Setting the minimum optical phonon frequency of GeO2 (rutile) by adjusting the biaxial strain in the (001) plane

The target is a minimum optical phonon frequency of 140 cm⁻¹ for GeO2 (rutile), with a tolerance of 1 cm⁻¹, and the setting to be varied is the biaxial strain in the (001) plane. The calculations are done with PBEsol in Quantum ESPRESSO. Runs can be carried out only at -1.6, -0.8, 0, +0.8 and +1.6 %, so the answer has to be found among these settings.

Starting at -0.8 %, the calculation returns 144 cm⁻¹. With the value above the target and only one run available, it is not clear in which direction to proceed, so the setting is tried at +0.8 % as well. This gives 151 cm⁻¹. A linear estimate from the last two points puts the target at roughly -1.71 %. The next run is therefore made at -1.6 %, the nearest available setting, and gives 140 cm⁻¹. With this result the target of 140 cm⁻¹ is met within the tolerance, and the search ends.

Each of the runs mentioned above is listed in the table that follows, in the order of calculation.

| strain (%) | min. optical phonon at Γ (cm⁻¹) |
|---|---|
| -0.8 | 144 |
| 0.8 | 151 |
| -1.6 | 140 |